**Screening crystals of space group I4mm that contain oxygen for a target maximum zone-centre phonon frequency without LO shift**

The aim is to find which of 9 crystals of space group I4mm that contain oxygen has a maximum zone-centre phonon frequency without LO shift of 554 cm⁻¹, within 10 cm⁻¹. The maximum zone-centre phonon frequency without LO shift is calculated for one candidate at a time with MACE-MPA-0 in MACE. The table lists the bulk modulus of each candidate, taken from earlier calculations.

| candidate | bulk modulus (GPa) |
|---|---|
| LaSmCuO4 | 130.4 |
| Ba4BiPO | 33.7 |
| Sr3NbAlO7 | 107.8 |
| ZrHfN2O | 127.8 |
| SrGdCuO4 | 133.7 |
| Ca4BiPO | 46.4 |
| HfGeN2O | 135.9 |
| BaSrIrO4 | 113.2 |
| HfTi2N2O | 251.7 |

For crystals of space group I4mm that contain oxygen, earlier results link a higher bulk modulus with a higher maximum zone-centre phonon frequency without LO shift in most cases. Candidates are picked on that basis. The first candidate is Ca4BiPO, with a maximum zone-centre phonon frequency without LO shift of 358 cm⁻¹. Since the value is below the target, a crystal with a higher bulk modulus is chosen next. This is BaSrIrO4 (113.2 GPa), which gives 555 cm⁻¹. After two runs, BaSrIrO4 gives 555 cm⁻¹ and meets the target.